Calculations with PBEsol in Quantum ESPRESSO were used to find the share of Pt replaced by Rh at which the density of Pt (fcc) came to 19.87 g/cm³, to within 0.50 g/cm³. Runs were available for 0, 25, 50, 75 and 100 %, and only for these.

The first run, at 50 %, gave 17.37 g/cm³.

The value was below the target. With one run only the direction was unknown, so 25 % was tried next, giving 19.56 g/cm³.

This was within the tolerance, and the search ended after two runs.